Let me now determine at which shear strain between [100] and [001] the mean nearest-neighbour distance of Nb4CN3 (Pmm2) equals 2.2000 Å to within 0.0005 Å. I calculate it with PBE, running VASP 6.6.1. My calculations are limited to the following settings: 0, +1.12, +2.25 and +3.38 %.

Starting at +1.12 %, I find 2.1990 Å. That is too low, and a single run does not tell me which way to go, so I try +3.38 % next. This gives 2.1916 Å.

The direction was wrong, so I turn round and go to 0 %. This gives 2.2015 Å. I end the search without a match. Settings 0 % and +1.12 % bracket 2.2000 Å, yet both miss it by more than the tolerance. I report +1.12 %, the closer one, with 2.1990 Å, and note that linear interpolation puts the target near +0.7 %.